## Worked example: choosing from crystals of three elements by density

Here we search 13 crystals of three elements for a density of 5.1 g/cm³, allowing 0.3 g/cm³ either way. Every calculation is a MACE-MPA-0 run in MACE, made for one candidate before moving on.

Each candidate's mean atomic mass is available in advance, and the values are set out below.

\begin{tabular}{lr}
\hline
candidate & mean atomic mass (u) \\
\hline
MgGeP2 (I-42d) & 39.7 \\
SrSnO3 (R-3c) & 50.9 \\
CoRu5Mo2 (Amm2) & 94.5 \\
InCuAu (P3m1) & 125.1 \\
CdCo2Hg (Heusler) & 107.7 \\
Si3SnO8 (Pmmm) & 27.6 \\
NbInO4 (C2/m) & 45.3 \\
ZnCd3O4 (Pmmm) & 58.3 \\
Ti2Co3Pt3 (R-3m) & 107.2 \\
TiCoCu2 (P4mm) & 58.5 \\
La4Si3O12 (R-3) & 43.8 \\
CoNi3Si4 (P2\_1/m) & 43.4 \\
Ta3Nb3In2 (Pmm2) & 131.4 \\
\hline
\end{tabular}

Among crystals of three elements, a higher mean atomic mass has mostly gone with a higher density in earlier results, and this guides which candidate to try.

We begin with CdCo2Hg, and its density is found to be 11.4 g/cm³. Since the value is too high, we choose MgGeP2, with a lower mean atomic mass of 39.7 u, and obtain 3.0 g/cm³. A straight line through the last two results puts the target at a mean atomic mass of about 56.7 u. Of the candidates left, ZnCd3O4 (58.3 u) comes nearest, and it gives 7.6 g/cm³. A linear estimate from the last two results points to a mean atomic mass of roughly 48.2 u. Among those not yet tried, SrSnO3 lies nearest with 50.9 u, and we obtain 6.1 g/cm³. From a linear estimate, a mean atomic mass of about 46.0 u should hit the target. Of the remaining crystals, NbInO4 is closest at 45.3 u, and its result is 5.1 g/cm³. So this is the crystal we were seeking, and no further candidates need be examined.